We search 10 crystals of three elements for an elastic constant C12 of 149.3 GPa, within 4.0 GPa, calculating one candidate after another with PET-OMat-S in UPET. Earlier calculations give the mean nearest-neighbour distance of each candidate. The table below lists them.

| candidate | mean nearest-neighbour distance (Å) |
|---|---|
| GaMo2C (R3m) | 2.28 |
| FeCo2Sn (Heusler) | 2.59 |
| Al2BiP (R3m) | 2.49 |
| Al6CoCu (P-6m2) | 2.47 |
| In4Cu7Pd (P-3m1) | 2.65 |
| LiMgPd2 (Heusler) | 2.68 |
| Al4Ni3Ag (P4/mmm) | 2.53 |
| AlCo2Ir (P4/mmm) | 2.51 |
| CrCd2O4 (I4/mmm) | 2.01 |
| In4AuSb5 (R3m) | 2.82 |

In earlier results for crystals of three elements, the elastic constant C12 was mostly lower where the mean nearest-neighbour distance was larger. This tells us which candidate to try next.

The first calculation, for Al2BiP, gives an elastic constant C12 of 32.3 GPa.

The result falls short, so we pick CrCd2O4, whose mean nearest-neighbour distance is smaller at 2.01 Å. We get 149.8 GPa.

So this crystal is the one we were looking for.